Search among 10 crystals of three elements for a mean nearest-neighbour distance of 2.14 Å, within 0.03 Å. Each mean nearest-neighbour distance is calculated separately, with r2SCAN in VASP. The mean atomic mass is known for all of them. It is listed below.

<table>
<tr><th>candidate</th><th>mean atomic mass (u)</th></tr>
<tr><td>Ti2Al5Ag (P2)</td><td>42</td></tr>
<tr><td>Si3Ge2C (P3m1)</td><td>40</td></tr>
<tr><td>AlIn2Sb3 (P3m1)</td><td>104</td></tr>
<tr><td>MnFeSb (P-62m)</td><td>78</td></tr>
<tr><td>CaFeO2 (P4/mmm)</td><td>32</td></tr>
<tr><td>ZnAl2O4 (spinel)</td><td>26</td></tr>
<tr><td>ScInAu2 (Heusler)</td><td>138</td></tr>
<tr><td>HfSnO4 (C2/m)</td><td>60</td></tr>
<tr><td>LiIn2Pt (Heusler)</td><td>108</td></tr>
<tr><td>Sr4Bi2O (I4/mmm)</td><td>112</td></tr>
</table>

Among crystals of three elements, earlier results link the two properties. When the mean atomic mass is higher, the mean nearest-neighbour distance is mostly larger. The choice follows this. The search begins with Ti2Al5Ag, whose mean nearest-neighbour distance is 2.76 Å. Since the result is too high, the next candidate has a lower mean atomic mass. This is ZnAl2O4, with 26 u. Its result: 1.92 Å. Draw a straight line through the last two results. The target falls at a mean atomic mass of roughly 30 u. Next: CaFeO2, with 32 u. It gives 2.08 Å. The result is below the target. So the next pick is Si3Ge2C, with a higher mean atomic mass of 40 u. It gives 2.15 Å. The tolerance is met, so this is the crystal we wanted.